# Picking out one of the crystals of space group P-3m1 by its volume per atom

The question is which of 8 crystals of space group P-3m1 reaches a volume per atom of 18.72 Å³, give or take 0.50 Å³. Each candidate gets its own LDA calculation in CP2K. We start from the mean atomic mass of each candidate, which is already known:

```
candidate,mean atomic mass (u)
Al2PN,24.7
In2Ge2O5,50.5
Mg2Al2Se5,55.3
PSe,55.0
YScAl2O6,28.4
InCuI4,114.3
Zn3Se2S,64.4
In2S3,65.2
```

For crystals of space group P-3m1, a higher mean atomic mass has mostly gone with a larger volume per atom in earlier results, so that's a useful guide here.

Starting with Al2PN, the result is 11.35 Å³.

Since the result is below the target, we pick PSe with its higher mean atomic mass of 55.0 u. That gives 18.98 Å³.

PSe comes out at 18.98 Å³, within range of 18.72 Å³. We're done after two runs.